We seek, among 9 crystals of space group Immm, a crystal with a Debye temperature of 207.38 K to within 20.00 K. Each candidate is calculated in turn with PET-OMat-S, using UPET 0.3.1. The mean atomic mass is already known for every candidate and is listed in the table below.

```
candidate   mean atomic mass (u)
Zr2Ti3N5                      40
Mg6SiGe2                      35
Zr3CN2                        52
NiCuAu2Sn2                   126
NiRu2                         87
Ti3CN2                        31
CdPb2S3                      104
MnCoNi5Pt                     75
Hf3CN2                        96
```

Earlier results for crystals of space group Immm show that those with a higher mean atomic mass mostly have a lower Debye temperature. This guides the choice among the candidates.

A first calculation, for Mg6SiGe2, gives 459.78 K. To bring the result down, a crystal with a higher mean atomic mass is chosen, namely MnCoNi5Pt at 75 u, and it yields 420.77 K. The value is above the target, and the next candidate is therefore CdPb2S3, whose mean atomic mass of 104 u is higher. Its result is 200.75 K. That agrees with 207.38 K within the tolerance, so this crystal is the one we were looking for.